Calculations with HSE06 in VASP are used to find, among 13 crystals of three elements, one with an effective electron mass of 0.15 mₑ within 0.02 mₑ. Each calculation treats a single candidate. From earlier calculations, the band gap of the candidates is as follows.

```
candidate	structure	band gap (eV)
NbRuBi	half-Heusler	1.1
NaAlTe2	I-42d	3.1
Pb2TeSe	P4/mmm	0.6
Zn3HgSe4	P-4m2	1.5
CsZnSb	P-6m2	1.1
NbRuP	half-Heusler	0.9
LiTaO3	R3c	5.3
SrHfO3	I4/mcm	5.7
Ca2HfO4	I4/mmm	5.1
HfGeO4	I4_1/amd	6.3
MgCdSe2	P-4m2	2.5
MnBe3Se4	P-43m	2.7
MgGeN2	R-3m	1.3
```

Among crystals of three elements, a larger band gap has mostly gone with a larger effective electron mass in earlier results, and the choice is made accordingly.

Starting with Ca2HfO4, one obtains 0.46 mₑ.

Too high a result calls for a smaller band gap. The candidate MgCdSe2, at 2.5 eV, gives 0.17 mₑ.

With this result the search among the crystals is complete, after two runs.